Search among crystals of space group Ima2 for a set band gap

Which of 10 crystals of space group Ima2 has a band gap of 1.1 eV, to within 0.2 eV? Each candidate is calculated in turn with PBE0@PBE in GPAW. All structures used here had previously been relaxed with PBE.

Known values of mean atomic mass for the candidates are as follows.

```
candidate   mean atomic mass (u)
K2Zn3P2I2                   65.6
K2Zn3P2Br2                  55.1
GaAlAs2                     61.6
SiO2                        20.0
HfGeO4                      52.5
Ba2ZnBiAs                  124.8
Ba2ZnBiSb                  134.2
Ba2ZnBiP                   116.0
K2Zn3P2Cl2                  45.2
HfSiO4                      45.1
```

The choice is guided by earlier results for crystals of space group Ima2: in these, the band gap is mostly smaller where the mean atomic mass is higher.

GaAlAs2 is tried first and gives 2.1 eV. Since this lies above the target, the next candidate is K2Zn3P2I2, with a higher mean atomic mass of 65.6 u. It gives 3.8 eV. The result for K2Zn3P2I2 moved away from the target, against the rule of thumb, so the mean atomic mass is not all that counts. As the result is too high, the search moves to a higher mean atomic mass, choosing Ba2ZnBiP (116.0 u). This gives 1.5 eV. On a linear estimate, the target corresponds to a mean atomic mass near 124.8 u. Among the remaining crystals Ba2ZnBiAs is closest, at 124.8 u, and its result is 1.5 eV. Too high, so Ba2ZnBiSb is chosen next for its higher mean atomic mass of 134.2 u. Its result is 1.2 eV. The search is complete after five runs, as this is the crystal sought.